**A search of crystals of three elements by effective hole mass**

Which of 9 crystals of three elements has an effective hole mass of 0.42 mₑ, within 0.06 mₑ? To find out, I calculated the effective hole mass for one candidate at a time. I used AM05 in SIESTA. We begin with known values. The following table gives the minimum direct gap of each candidate from earlier calculations.

```json
[
  {"candidate": "Zn5CdO6 (Cm)", "minimum direct gap (eV)": 0.614},
  {"candidate": "HfGeO4 (P-42_1m)", "minimum direct gap (eV)": 2.165},
  {"candidate": "Mg3Te2Se (P-3m1)", "minimum direct gap (eV)": 1.454},
  {"candidate": "AlGa2As3 (Cm)", "minimum direct gap (eV)": 0.679},
  {"candidate": "ZnSiN2 (P3m1)", "minimum direct gap (eV)": 0.828},
  {"candidate": "YAlN2 (P3m1)", "minimum direct gap (eV)": 2.544},
  {"candidate": "CsCu2I3 (Cmcm)", "minimum direct gap (eV)": 2.143},
  {"candidate": "Mg3AsP (Cmme)", "minimum direct gap (eV)": 0.585},
  {"candidate": "Zn3Sn2O5 (Imm2)", "minimum direct gap (eV)": 2.110}
]
```

The choice of candidate follows earlier results. For crystals of three elements, the minimum direct gap and the effective hole mass mostly rise together.

For the first run, I chose HfGeO4. Its calculated effective hole mass is 1.89 mₑ. Since the value is too high, the search moves to a smaller minimum direct gap. The next candidate is Mg3AsP, with 0.585 eV. It gives 0.45 mₑ. This crystal meets the target. No further candidates need to be checked.